## Locating a target electronic permittivity within a set of crystals of space group P2/m

Calculations with VASP at the PBEsol level were carried out candidate by candidate to find which of 11 crystals of space group P2/m has an electronic permittivity of 3.602 within 0.200.

Earlier calculations provide the band gap for every candidate, as summarized below.

```
candidate   band gap (eV)
Mg4TiSnO8             2.8
SiGe3O8               2.2
HfGeSn2O8             1.5
LuScIn2N4             1.7
YScIn2N4              1.8
CaBrCl                4.7
Na4MgCdCl8            4.0
Sc2GaInN4             1.5
Ti3GeO8               1.6
ScAl2InN4             1.8
Hf2GeSnO8             1.9
```

In earlier results for crystals of space group P2/m, crystals with a larger band gap mostly had a lower electronic permittivity, which guides the selection here. For the first candidate, LuScIn2N4, the calculation gives 9.109. Being too high, this led us to a candidate with a larger band gap, namely Na4MgCdCl8 (4.0 eV), for which the calculation gives 2.879. Since the result falls short of the target, we moved to a smaller band gap and calculated Mg4TiSnO8 (2.8 eV), obtaining 3.996. The search therefore concludes without finding a suitable crystal. According to the guiding rule and the values obtained so far, the band gap of the wanted crystal should lie between 2.8 eV and 4.0 eV, but every untried candidate lies outside this window. The nearest value, 3.996, was found for Mg4TiSnO8.